The task: find the volume per atom at which SbP (zinc blende) has a pressure of 11 GPa, to within 1 GPa. We compute with PBE in the unnamed code. The set of possible settings consists of 24.647, 25.678, 28.09, 31.733, 32.115 and 33.39 Å³ and nothing in between.

The first run, at 31.733 Å³, gives 0 GPa.

We know that a smaller volume means a higher pressure. With the current value too low, this points to 28.09 Å³, which yields 7 GPa.

The linear estimate from the last two runs points to about 26.01 Å³. We run at 25.678 Å³, the closest available setting, and obtain 12 GPa.

With this run the target 11 GPa is met within the tolerance. The search is complete after three runs.